The density of CsCl (rock salt) should come to 3.3 g/cm³, within 0.1 g/cm³. The pressure that achieves this is sought with r2SCAN in VASP. The available settings are 0, 1, 2, 3 and 4 GPa, and nothing in between can be run.

A first calculation at 3 GPa returns 3.8 g/cm³.

Because pressure raises the density, a value that is too high calls for a move toward 1 GPa. There the result is 3.5 g/cm³.

The last two results, joined by a straight line, point to about -0.3 GPa. At 0 GPa, the closest setting, the value is 3.3 g/cm³.

Here the search ends, since the result is within the tolerance.